### Worked example: searching crystals of three elements for a target effective electron mass

Let us find, among 11 crystals of three elements, one whose effective electron mass is 0.82 mₑ within 0.03 mₑ. We calculate the candidates one by one with PW91 in SIESTA 5.4.2. Before these calculations, the crystal structures had been relaxed with PBEsol.

From earlier calculations we already know the minimum direct gap of every candidate:

\begin{tabular}{lr}
\hline
candidate & minimum direct gap (eV) \\
\hline
VGaC2 (P6\_3mc) & 1.04 \\
LaScO3 (P2\_1/m) & 4.06 \\
ZrHf3O8 (Cm) & 4.43 \\
Zr3Hf2O10 (I4/mmm) & 3.51 \\
ZrSi4C5 (R3m) & 0.98 \\
Al5GaAs6 (P3m1) & 1.34 \\
YNbO4 (P-42\_1m) & 2.63 \\
AlGa2As3 (P3m1) & 0.72 \\
Ca3AsN (Pnma) & 0.91 \\
KBiO2 (R-3m) & 1.73 \\
Sn4SeS7 (R3m) & 0.92 \\
\hline
\end{tabular}

Earlier results for crystals of three elements show that those with a larger minimum direct gap mostly have a larger effective electron mass. We use this to guide the choice.

Starting with Al5GaAs6, we get 0.12 mₑ. Since the result is too low, LaScO3 comes next. Its minimum direct gap of 4.06 eV is larger. The calculation gives 0.80 mₑ. This crystal meets the target, and we have found it after two runs.